For BaPbSO2 (P4/mmm), the question was at which pressure its density would equal 6.756 g/cm³, within 0.020 g/cm³. It was answered with PBE calculations run in GPAW. The calculations could be set up only at the following settings: 0, 1.5, 3 and 4.5 GPa.

The first calculation was done at 0 GPa and gave 6.612 g/cm³. The value so far was too low. Since pressure raises the density, the next run used 3 GPa, which gave 6.880 g/cm³. From the last two runs, a linear estimate placed the target near 1.6 GPa. The closest setting that could be used was 1.5 GPa, where the value was 6.752 g/cm³. The result matched the target of 6.756 g/cm³ within the tolerance, and no further runs were made.